# Tuning the electron affinity of BiSb3Te6 (single layer) by biaxial strain in its plane

The biaxial strain in its plane giving BiSb3Te6 (single layer) an electron affinity of 4.38 eV (within 0.03 eV) is sought. Each run uses HSE06@PBE in GPAW. Input structures: relaxed with PBEsol. Runs are available only at 0, +1, +2 and +3 %.

Start at 0 %. Result: 4.02 eV. Result of the first run is below the target. That run already sat at the limit of the range, so the search can only move one way. +2 % gives 4.36 eV. That meets the tolerance. No further runs needed.